The task is to find which of 12 crystals that contain yttrium has a Debye temperature of 381.36 K, within 10.00 K. The Debye temperature is calculated for one candidate at a time with PET-OMat-S in UPET 0.3.1.

Earlier calculations give the following values of mean nearest-neighbour distance for the candidates.

| candidate | structure | mean nearest-neighbour distance (Å) |
|---|---|---|
| LaYNi2C4 | Pmm2 | 1.8576 |
| YHfFe4 | F-43m | 2.6433 |
| Y2Re4SiGeC2 | Amm2 | 2.2168 |
| YAl2SiGe | P-3m1 | 2.6070 |
| Y2Sc2AlInN6 | Cm | 2.2232 |
| YNbO4 | Cmmm | 2.0502 |
| YSc3InN5 | R3m | 2.2988 |
| LuY3Ni4Sb4 | P-43m | 2.7312 |
| YHg | CsCl type | 3.2262 |
| CsYHf2O6 | P4/mmm | 2.2144 |
| Lu5Y2GaN8 | P4/mmm | 2.3211 |
| YIn5N6 | C2/m | 2.3321 |

The selection relies on a trend seen in earlier results for crystals that contain yttrium: a larger mean nearest-neighbour distance mostly accompanies a lower Debye temperature.

Starting with Y2Sc2AlInN6, the calculated Debye temperature is 619.47 K. As the result lies above the target, LuY3Ni4Sb4 is chosen next for its larger mean nearest-neighbour distance of 2.7312 Å. It yields 335.32 K. A linear estimate from the last two results puts the target near a mean nearest-neighbour distance of 2.6489 Å. The nearest remaining candidate is YHfFe4 (2.6433 Å), which yields 321.37 K. Contrary to expectation from the mean nearest-neighbour distance, the result for YHfFe4 is further from the target. The search proceeds with the remaining candidates. Since the value falls short of the target, the search moves to a smaller mean nearest-neighbour distance and takes YIn5N6 (2.3321 Å). Its result is 469.89 K. Joining the two latest results by a straight line gives a mean nearest-neighbour distance of roughly 2.5176 Å for the target. Among those left, YAl2SiGe, with 2.6070 Å, lies nearest. Its result is 387.40 K. This meets the target within the tolerance, and the crystal sought is thus identified.